We now use Quantum ESPRESSO 7.5 and PBEsol to find out at what biaxial strain in the (001) plane the volume per atom of TiMo3N4 (P2/m) comes to 9.779 Å³, allowing a tolerance of 0.020 Å³. We are limited to a fixed set of settings here, namely -0.8, 0, +0.8 and +1.6 %, so no other values can be chosen.

A first run at 0 % returns 9.660 Å³.

At the moment the value is too low. It helps to recall that stretching a crystal usually gives it more volume. Following this, we choose +0.8 %, and the result is 9.779 Å³. This lies within the tolerance, so the search is finished after two runs.